Using SCAN in VASP, we search for the pressure at which the change in volume per atom of LaFeAsO (P4/nmm) equals -6.7 % to within 0.4 %. The only settings at which we can run the calculation are 4, 8, 12 and 16 GPa.

Starting at 4 GPa, we obtain -3.6 %. A value that is too high at an end of the range tells us which way to go, since settings exist on one side only. The next step is 12 GPa, and this run gives -9.1 %. The straight line through the two most recent runs crosses the target at about 8.5 GPa. Taking the closest available setting, 8 GPa, we find -6.6 %. That falls within the tolerance, so no further runs are needed, and the search is complete after three runs.

The table below collects all of the runs just described, listed in the order in which they were carried out.

```
pressure (GPa)  change in volume (%)
4                               -3.6
12                              -9.1
8                               -6.6
```